**How I found the share of Ni replaced by Pd for a chosen density of states near the Fermi level in In2Ni4CuAg (Pm)**

Here the goal is a density of states near the Fermi level of 0.59 states/eV per atom for In2Ni4CuAg (Pm), to within 0.01 states/eV per atom, by adjusting the share of Ni replaced by Pd. I did the calculations with PBEsol in SIESTA. Keep in mind that I can only compute at 0, 37.5, 62.5, 75 and 100 %.

First I tried 37.5 %. That gives 0.56 states/eV per atom.

That is too low, and one run doesn't tell me which way to go, so I made a second run at 62.5 %. It gives 0.49 states/eV per atom.

The change moved away from the target, so the next run was at 0 %, in the other direction, which gives 0.63 states/eV per atom.

The target of 0.59 states/eV per atom lies between the results for 0 % and 37.5 %, which are neighbouring settings, but neither result is within the tolerance. The closer one is 37.5 %, with 0.56 states/eV per atom. A straight line between the two results reaches the target at about 21 %.